The question addressed is which of 11 crystals of space group R-3m has a density of 9.31 g/cm³, within 0.40 g/cm³. The density is calculated one candidate at a time with PET-OMat-S in UPET 0.3.1. Each candidate is listed below with its mean atomic mass, which was known beforehand.

| candidate | mean atomic mass (u) |
|---|---|
| NiMoGe4 | 74.19 |
| Li3Al2 | 14.96 |
| Al4NiPtRu2 | 70.48 |
| SiSn | 73.40 |
| AgAsSe2 | 85.18 |
| Cu3Pt2 | 116.16 |
| La2Ag17 | 111.14 |
| LaNi2Si | 71.10 |
| InBi | 161.90 |
| MnAl2FePt4 | 118.13 |
| AlGaFe3 | 52.85 |

In choosing candidates, use is made of earlier results for crystals of space group R-3m, in which a higher density was mostly found where the mean atomic mass was higher. A first calculation was made for NiMoGe4, giving 7.34 g/cm³. To bring the result up, a candidate with a higher mean atomic mass is needed. The next calculation is for AgAsSe2, with a mean atomic mass of 85.18 u, and gives 6.48 g/cm³. The result for AgAsSe2 moved away from the target, against the rule of thumb, so the mean atomic mass is evidently not all that counts. The search was continued. Since the result was too low, Cu3Pt2 was chosen next for its higher mean atomic mass of 116.16 u. A value of 14.18 g/cm³ was obtained. A linear estimate from the last two results places the target near a mean atomic mass of 96.57 u. The closest remaining candidate is La2Ag17, at 111.14 u, for which 9.06 g/cm³ was obtained. This crystal is therefore taken to be the one sought, and the search is concluded after four runs.